# Setting the density of Zn2GeSnO6 (R3) through the biaxial strain in the (0001) plane

The question is at which biaxial strain in the (0001) plane the density of Zn2GeSnO6 (R3) reaches 6.39 g/cm³, within 0.01 g/cm³. It is answered by calculations with r2SCAN in VASP 6.6.1. At settings other than 0, +0.75, +1.5 and +2.25 %, no runs could be done.

A first run is made at 0 %. It gives 6.51 g/cm³.

It is known that stretching a crystal usually lowers its density. With the current value too high, the search therefore moves to +1.5 %, where the result is 6.39 g/cm³.

This result is close enough to the target of 6.39 g/cm³, so the search stops here, after two runs in total.